Calculations with PBEsol in GPAW are used to find the pressure that brings the maximum zone-centre phonon frequency without LO shift of Rb2S (antifluorite) to 200 cm⁻¹, within 3 cm⁻¹. Calculations are available only at the following settings: 0, 2, 4 and 6 GPa.

A first run is made at 0 GPa. It gives 147 cm⁻¹.

Because the first setting lay at the limit of the range and the value came out too low, only one side is left to search. The run at 2 GPa gives 176 cm⁻¹.

A linear estimate from the last two runs points to about 3.7 GPa. The closest setting available is 4 GPa, which gives 198 cm⁻¹.

The value falls inside the tolerance around the target, 200 cm⁻¹, and the search ends.